Among 11 crystals of two elements, we look for a Young's modulus of 100 GPa, allowing a tolerance of 4 GPa. The Young's modulus is computed with PBE+D3(BJ) in SIESTA, one candidate at a time. The table below lists the volume per atom of the candidates, as obtained in earlier calculations.

| candidate | volume per atom (Å³) |
|---|---|
| MgSe (wurtzite) | 26.4 |
| KBr (rock salt) | 34.9 |
| AlSb (zinc blende) | 29.5 |
| LiBr (zinc blende) | 24.5 |
| MgTe (zinc blende) | 33.6 |
| LiBr (rock salt) | 19.8 |
| CdSe (wurtzite) | 29.2 |
| KCl (rock salt) | 30.8 |
| CdSe (P3_221) | 23.5 |
| AlP (zinc blende) | 20.5 |
| AlN (zinc blende) | 10.5 |

Earlier results for crystals of two elements show that those with a larger volume per atom mostly have a lower Young's modulus. This tendency guides the choice among the candidates.

Starting with LiBr (zinc blende), we obtain a Young's modulus of 17 GPa. The value falls short of the target, so we turn to a smaller volume per atom and calculate AlP (20.5 Å³), which yields 119 GPa. Since the result is too high, the next candidate should have a larger volume per atom. We choose CdSe (P3_221), with 23.5 Å³, and obtain 47 GPa. For the wanted crystal, the guiding rule and the computed results point to a volume per atom in the range from 20.5 Å³ to 23.5 Å³. None of the candidates not yet tried lies within that range, and so the search stops after the three runs. The nearest value we obtained was 119 GPa, for AlP.